The biaxial strain in the (0001) plane giving Al2Ge2Te5 (P-3m1) an in-plane stress of −1.5 GPa (within 0.3 GPa) is sought. Each run uses LDA in CP2K. Runs are available only at -2.4, -1.2, +1.2 and +2.4 %.

Start at −2.4 %. Result: −2.8 GPa.

Because more stretching needs more tensile stress, a value that is too low calls for a step toward −1.2 %. Run at −1.2 %: −1.3 GPa. That meets the tolerance. No further runs needed.